Using HSE06@PBE in GPAW, we searched for the strain along the line at right angles to a shortest lattice vector under uniaxial stress that brings the electron affinity of SnBiSbTe4 (single layer) to 4.242 eV, with a tolerance of 0.010 eV. All calculations start from structures that had previously been relaxed with PBE. The calculations could only be carried out at 0, +1, +2 and +3 %, so the answer has to be read from these settings.

We began at 0 % and obtained 4.207 eV. Since the first result was too low and had come from a setting at the edge of the range, every remaining candidate lay on a single side of it. The search moved to +1 %, and this run gave 4.272 eV. The settings 0 % and +1 % are neighbours, and the target of 4.242 eV lies between their results, yet both miss it by more than the tolerance allows. The closest result came from +1 %, at 4.272 eV, and a linear interpolation suggests the target would be reached at about +0.5 %.